**The share of Br replaced by Cl needed for a given Young's modulus of Sc2PBr3 (P4/mmm)**

Here I looked for the share of Br replaced by Cl that gives Sc2PBr3 (P4/mmm) a Young's modulus of 96.23 GPa, allowing a deviation of 0.50 GPa. All runs used PET-MAD-S 1.6 in UPET. One thing to be aware of is that the setting cannot be varied freely. Runs are possible at 0, 33.3, 66.7 and 100 % and at no other values.

Starting at 100 %, the value is 105.95 GPa. Starting at an extreme setting has a useful consequence here: the value was too high, so every remaining candidate lies on the same side. The next run used 66.7 % and returned 100.63 GPa.

From the last two runs, a linear estimate gives about 39 %. Taking the nearest available setting, 33.3 %, the result is 97.83 GPa. The last two points, joined by a straight line, hit the target at about 14 %. The nearest setting to that is 0 %, which comes out at 95.94 GPa. This is close enough to the target of 96.23 GPa, and the search ends after four runs.